Screening crystals of space group P2_1/c that contain oxygen for a target band gap

This search covers 12 crystals of space group P2_1/c that contain oxygen. We seek a band gap of 2.990 eV within 0.100 eV. Each candidate is calculated in turn with HSE06@PBE in GPAW 26.7.0. Before these calculations, all structures had been relaxed with r2SCAN. The mean atomic mass is known for every candidate. It is listed below.

```
candidate	mean atomic mass (u)
NaHSeO4	24
Zn2SiSnO6	37
Sr2ZrHfO6	54
GeTe2O6	47
Ca2MgWO6	38
Ba2Bi2O5	86
ZrGeO4	38
GeS2O6	26
GeSnO4	43
WO3	58
GeSe2O6	36
Pb2O3	92
```

For crystals of space group P2_1/c that contain oxygen, mean atomic mass and band gap mostly move in opposite directions in earlier results. A higher mean atomic mass therefore suggests a smaller band gap.

First, Zn2SiSnO6: the band gap is 4.093 eV.

Too high, so a crystal with a higher mean atomic mass is tried: Sr2ZrHfO6, at 54 u, which gives 5.790 eV.

The result for Sr2ZrHfO6 moved away from the target, against the rule of thumb. So mean atomic mass is not all that counts. The search goes on. Since the value is too high, we try Pb2O3. Its mean atomic mass of 92 u is higher. The result is 1.914 eV.

A straight line gives about 81 u for the mean atomic mass. Among the remaining crystals, Ba2Bi2O5 (86 u) is nearest. The result is 2.968 eV.

The tolerance is met. The search is complete after four runs.